This search varies the biaxial strain in the (001) plane for MgCd2HgS4 (I-42m). The target mean nearest-neighbour distance is 2.4806 Å, within 0.0004 Å. Each run is a calculation with PBEsol in Quantum ESPRESSO. Only the settings -1, -0.5, 0, +0.5 and +1 % can be computed.

The search starts at 0 %. The result is 2.4782 Å.

The value is too low. We know that stretching a crystal usually moves its atoms apart. So we move to +0.5 %. The result is 2.4804 Å.

This lies within the tolerance. The search is complete after two runs.